Adjusting the strain along [111] under uniaxial stress to set the minimum direct gap of AlSb (zinc blende)

At which strain along [111] under uniaxial stress does the minimum direct gap of AlSb (zinc blende) reach 2.45 eV, within 0.02 eV? Calculations with GLLB-SC in GPAW answer this. Before these calculations were made, the structures were relaxed with PBE, a different method. Calculations are available only at the following settings: -3, -2, -1 and 0 %.

The search starts at −1 %, where the calculation gives 2.38 eV.

Since the value is too low and a single run gives no direction, a further run follows at −3 %. It gives 2.13 eV.

By a linear estimate from the two latest runs the target lies at about −0.4 %, so the next run is made at 0 %, the nearest setting available. It gives 2.45 eV.

The result meets the target of 2.45 eV within the tolerance, which ends the search after three runs.